## What biaxial strain in the (0001) plane gives Y (hcp) the volume per atom we want?

The question here is which biaxial strain in the (0001) plane brings the volume per atom of Y (hcp) to 32.048 Å³, within 0.030 Å³. We answer it with PBEsol calculations in the unnamed plane-wave code. Only 0, +0.5, +1 and +1.5 % are available as settings for the runs.

The first run, at 0 %, gives 31.373 Å³.

Physics gives a clear hint here, since stretching a crystal usually gives it more volume. As the value so far is too low, the next step is +1 %, which yields 31.818 Å³.

The linear estimate from the last two runs is about +1.52 %. The nearest setting to that is +1.5 %, and the run there gives 32.044 Å³.

That is close enough, and the search ends.